Here I determine the pressure at which ZnCdSn2O4 (Imm2) reaches a lattice parameter a of 5.41 Å, within 0.01 Å, by calculation with rev-vdW-DF2 in VASP. Runs are only possible at 0, 1.5, 3 and 6 GPa.

A first run at 1.5 GPa yields 5.48 Å. The result is too high. I know that pressure usually shortens the lattice parameters, so the next setting is 3 GPa. It gives 5.45 Å. I draw a straight line through the last two results. It meets the target near 5.0 GPa, so I run at 6 GPa, the closest setting, and get 5.41 Å. With this I have met the target of 5.41 Å after three runs.